**Searching crystals that contain arsenic for a target shear modulus**

Among 11 crystals that contain arsenic, the aim is to find one with a shear modulus of 16.6 GPa, within 0.9 GPa, by calculating the shear modulus with MACE-MPA-0 in MACE for one candidate after another.

The formation energy of each candidate is known from earlier calculations and is listed below.

```
candidate    structure  formation energy (eV/atom)
Al2Ga6SbAs7       P3m1                       −0.35
AlIn2As3         I-4m2                       −0.31
Ga3In3As4P2       C222                       −0.29
BeCdPb2As4       I-42m                        0.02
Al2GaAsN2         P2_1                       −0.71
Al5Sb2As3          R3m                       −0.32
GaIn2AsP2         Imm2                       −0.29
AlGa2SbAs2        Imm2                       −0.29
AlIn3SbAsP2         Cm                       −0.24
TaCd2SbAs4        Pmm2                        0.04
SrZnAl2As         P3m1                       −0.30
```

The choice is guided by earlier results for crystals that contain arsenic: in these, a higher formation energy mostly comes with a lower shear modulus. Calculated first, Ga3In3As4P2 gives 27.3 GPa. Since the result is too high, the next candidate has a higher formation energy. This is AlIn3SbAsP2, at −0.24 eV/atom, and it gives 25.4 GPa. Taking a straight line through the last two results, a formation energy of about −0.01 eV/atom should meet the target. This makes BeCdPb2As4, at 0.02 eV/atom, the next choice, and it gives 16.7 GPa. Since this is within the tolerance of the target value, this crystal is the one that was looked for, found after three runs.